Using LAMMPS with rigid-ion Morse, we change the strain along [001] under uniaxial stress for Si2GeO6 (C2) until its density lies within 0.01 g/cm³ of 3.05 g/cm³. Only -1.2, 0, +1.2 and +2.4 % are available as settings for the runs.

The first run, at 0 %, gives 3.02 g/cm³.

The current result is too low. Because stretching a crystal usually lowers its density, the step goes to -1.2 %. It gives 3.05 g/cm³. That meets the target 3.05 g/cm³ within the tolerance. Search complete after two runs.